The aim was to find, among 14 crystals of three elements, one whose longitudinal speed of sound is 2.930 km/s to within 0.200 km/s. I used PBEsol in the unnamed code and calculated one candidate at a time.

Values of the mean nearest-neighbour distance from earlier calculations are available for all candidates. They are listed here.

```
candidate  structure  mean nearest-neighbour distance (Å)
WSi3O8          Immm                                1.803
Ge5SnN8         R-3m                                1.945
MgGeS3           R-3                                2.411
GaSb3P4           Cm                                2.539
Ga2In3P5        Imm2                                2.416
LaZrN2          R-3m                                2.358
SnPbTe2         Pmm2                                3.151
TaCu3Se4       P-43m                                2.431
Ti3Nb3Si4       Amm2                                2.498
ZrW3C4          R-3m                                2.185
Ba5Br8Cl2       P4/n                                3.178
Lu2Zr2O7       Fd-3m                                2.116
Ta2SiC          Pmm2                                2.342
Ac2ZnHg      Heusler                                3.387
```

For crystals of three elements, earlier results indicate that a larger mean nearest-neighbour distance mostly goes with a smaller value of longitudinal speed of sound, and I chose the candidates with this in mind.

A first run for Lu2Zr2O7 gives 6.244 km/s.

Since the result is too high, the next candidate has a larger mean nearest-neighbour distance. I chose SnPbTe2 (3.151 Å), which gives 3.277 km/s.

A straight line through the last two results puts the target at a mean nearest-neighbour distance of about 3.272 Å. Of the remaining candidates, Ba5Br8Cl2 comes closest (3.178 Å), and it gives 2.941 km/s.

I therefore take this crystal as the answer to the search, after three runs in total.